## Selecting a crystal by minimum direct gap among crystals of three elements

Which of 12 crystals of three elements has a minimum direct gap of 4.9 eV, within 0.2 eV? The minimum direct gap is calculated with PBE0 in VASP, one candidate at a time. LDA was used beforehand to relax the crystal structures. Each candidate's mean atomic mass is known beforehand and shown in the table below.

```
candidate                  mean atomic mass (u)
Ga3AsP2 (P3m1)                               58
GaInP2 (P-4m2)                               62
Si2GeSn (Pmm2)                               62
HfGe5N8 (R-3m)                               47
TaAlO4 (I-4m2)                               45
LaYO3 (P3m1)                                 55
BaZrO3 (cubic perovskite)                    55
YAlO3 (P3m1)                                 33
Cd3TeS2 (P3m1)                               88
Ga2InAs3 (Imm2)                              80
InAlN2 (P3m1)                                42
AlCuO2 (R-3m)                                31
```

Among crystals of three elements, a higher mean atomic mass has mostly gone with a smaller minimum direct gap in earlier results. The search uses this as a guide.

GaInP2 is the first candidate. Its minimum direct gap is 2.7 eV. TaAlO4 follows, as its mean atomic mass of 45 u is lower and the last result was too low. The result is 4.7 eV. This is within the tolerance of the target, so this crystal is the one sought.